### A target energy above the bulk among sheets that contain molybdenum

We seek a crystal with an energy above the bulk of 0.549 J/m², within 0.003 J/m², among 8 sheets that contain molybdenum. Each candidate is calculated in turn with CHGNet 0.3.0+D3(BJ), using the chgnet package. The mean nearest-neighbour distance of every candidate is known from earlier calculations. The following table collects these values.

\begin{tabular}{lrr}
\hline
candidate & form & mean nearest-neighbour distance (Å) \\
\hline
MoS2 & 2 layers & 2.405 \\
WMo2S6 & single layer & 2.408 \\
MoTeSe & single layer & 2.611 \\
MoSeS & 3 layers & 2.450 \\
WMoS4 & 2 layers & 2.406 \\
Ta2Mo2O11 & 2 layers & 1.826 \\
WMoSe4 & single layer & 2.534 \\
MoSe2 & 4 layers & 2.533 \\
\hline
\end{tabular}

In sheets that contain molybdenum, the energy above the bulk has mostly increased with the mean nearest-neighbour distance in earlier results. The search relies on this tendency when choosing candidates.

1. First, MoS2 is examined. Its energy above the bulk is 0.469 J/m².
2. The target lies above this value. The next crystal should have a larger mean nearest-neighbour distance, and MoTeSe, at 2.611 Å, is chosen. Its result is 0.624 J/m².
3. A straight line through the last two results puts the target at a mean nearest-neighbour distance of about 2.511 Å. Of the remaining candidates, MoSe2 comes nearest, with 2.533 Å. It gives 0.550 J/m².

This crystal is therefore the one sought, and the search ends.